The search covers 14 cadmium-doped crystals and looks for a substitution energy of 0.7 eV within 0.1 eV. Each candidate is calculated in turn with rVV10 in the unnamed plane-wave code. The following distances to the site's neighbours come from earlier calculations on the candidates.

| candidate | crystal structure | defect | mean distance to neighbours (Å) |
|---|---|---|---|
| GeBi2Te4 | R-3m | Cd-doped, cell of 28 atoms | 3.153 |
| GeSb4Te6S | P-3m1 | Cd-doped, cell of 48 atoms | 3.100 |
| In3Te4 | R-3m | Cd-doped, cell of 28 atoms | 3.075 |
| BiSb5Te6Se3 | Cm | Cd-doped, cell of 30 atoms | 3.018 |
| As2S3 | P2_1/c | Cd-doped, cell of 40 atoms | 2.594 |
| Ge2Sb4Te7Se | Cm | Cd-doped, cell of 28 atoms | 3.085 |
| GeSe | Pnma | Cd-doped, cell of 32 atoms | 2.700 |
| MoO3 | P2_1/m | Cd-doped, cell of 32 atoms | 2.205 |
| GeSb2Te2Se2 | R3m | Cd-doped, cell of 28 atoms | 2.913 |
| GeSb4Te7 | P-3m1 | Cd-doped, cell of 48 atoms | 3.112 |
| Al2GaTe3 | C2/m | Cd-doped, cell of 36 atoms | 2.846 |
| AlGe2SbTe5 | P3m1 | Cd-doped, cell of 36 atoms | 3.061 |
| SnS2 | P6_3mc | Cd-doped, cell of 54 atoms | 2.686 |
| TiSe2 | CdI2 type | Cd-doped, cell of 27 atoms | 2.777 |

For cadmium-doped crystals, the substitution energy is mostly lower where the distance to the site's neighbours is larger, according to earlier results. The next candidate is chosen on this basis. Run 1: Cd-doped TiSe2, giving 3.5 eV. This is too high, so the next candidate has a larger distance to the site's neighbours: Cd-doped AlGe2SbTe5, with 3.061 Å. It gives 0.4 eV. Linear estimate: distance to the site's neighbours of about 3.034 Å. Nearest remaining candidate: Cd-doped BiSb5Te6Se3 (3.018 Å), giving 0.0 eV. Cd-doped BiSb5Te6Se3 runs against the heuristic: its result lies further from the target. Other factors than distance to the site's neighbours matter, so the search continues. To raise the result, Cd-doped GeSb2Te2Se2 is tried, with a smaller distance to the site's neighbours of 2.913 Å. It gives -0.4 eV. For Cd-doped GeSb2Te2Se2, the result moved the wrong way despite its distance to the site's neighbours, so the rule of thumb is not exact. The search goes on. Next, with a smaller distance to the site's neighbours: Cd-doped Al2GaTe3 (2.846 Å), giving 0.7 eV. This is the crystal being looked for. The search ends after five runs.